# Worked example: the biaxial strain in the (001) plane at which Fe3NiB2 (Cmcm) reaches a given density

Worked exercise: using r2SCAN in VASP, determine the biaxial strain in the (001) plane for which the density of Fe3NiB2 (Cmcm) equals 7.451 g/cm³ to within 0.020 g/cm³. Only the settings -2, -1, 0, +1 and +2 % can be computed. Intermediate values are not available.

We begin at 0 % and obtain 7.615 g/cm³.

As the current value is too high and stretching a crystal usually lowers its density, the search moves to +2 %. This gives 7.451 g/cm³.

The value is now close enough to 7.451 g/cm³, and no further runs are needed.